The density of WSi2 (I4/mmm) is to be brought to 10.590 g/cm³, within 0.100 g/cm³, by varying the share of Si replaced by Ge. Each run is a PBEsol calculation in the unnamed code. Only the settings 0, 25, 50, 75 and 100 % are available for runs.

Starting at 100 %, the result is 12.217 g/cm³. With the first run at the edge of the range already too high, the remaining candidates all lie on one side. The next is 50 %, with 11.150 g/cm³. A straight line through the last two runs reaches the target at about 24 %. The nearest available setting is 25 %, which gives 10.565 g/cm³. This matches the target of 10.590 g/cm³ within the tolerance, so the search ends after three runs.

All runs described above, in the order they were made:

```
share replaced (%)  density (g/cm³)
100                          12.217
50                           11.150
25                           10.565
```